# Finding the strain along [100] under uniaxial stress that gives W3MoSi8 (C2/m) a chosen density

For W3MoSi8 (C2/m), the density is to reach 9.13 g/cm³, within 0.01 g/cm³. The strain along [100] under uniaxial stress needed for this is found with PBEsol calculations in VASP 6.6.1. The available runs are limited to -2.25, -1.5, -0.75 and 0 %.

The first run, at 0 %, gives 9.04 g/cm³.

So far the value is too low. It is known that stretching a crystal usually lowers its density. The search therefore moves to -1.5 %, which gives 9.12 g/cm³.

That is within the tolerance, so no further run is needed.